For Cs2LiScCl6 (R-3m), the question is which biaxial strain in the (10-10) plane brings the density to 3.16 g/cm³, within 0.01 g/cm³. This is answered by calculations with PET-MAD-S 1.6 in UPET. Runs are limited to 0, +1.2, +2.4 and +3.6 %, and no intermediate settings are available.

At +1.2 %, the starting point, the result is 3.13 g/cm³. So far the value is too low. It is known that stretching a crystal usually lowers its density. The search therefore moves to 0 %, which gives 3.18 g/cm³. The target of 3.16 g/cm³ falls between the results obtained for 0 % and +1.2 %, two adjacent settings, and both miss it by more than the tolerance. The search therefore ends with 0 % as the closest setting, at 3.18 g/cm³. A straight line through the two results reaches the target near +0.5 %.